We want the share of Br replaced by I at which the lattice parameter c of Li4BrCl3 (R-3m) reaches 36.23 Å, within 0.04 Å. PBE calculations in GPAW 26.7.0 answer this. Our data set gives results at 0, 33.3, 66.7 and 100 % only.

Run one uses 33.3 % and yields 36.56 Å. This is above the target. We do not yet know the direction, so a second run at 100 % follows. It yields 37.08 Å. The step makes things worse. We reverse and try 0 %. This gives 36.26 Å. The result is within the tolerance, so no further run is needed.

Read the table from top to bottom to follow the runs as they happened.

```
share replaced (%),c (Å)
33.3,36.56
100,37.08
0,36.26
```